Calculations with PBEsol in GPAW 26.7.0 were used to establish the pressure at which Sc2GeTe2Se2 (I-4m2) attained a change in volume per atom of -4.406 %, with a tolerance of 0.200 %. The grid of settings comprised 1, 2, 3 and 4 GPa only.

The first run, at 1 GPa, gave -1.632 %. The starting run was made at the end of the available range, and its value was too high. Only settings on one side were left, and 3 GPa was tried next. It gave -4.527 %. This agreed with the target of -4.406 % within the tolerance, and no more runs were needed after two runs. Between the runs, interpolation gave about 2.92 GPa as the setting for exactly -4.406 %.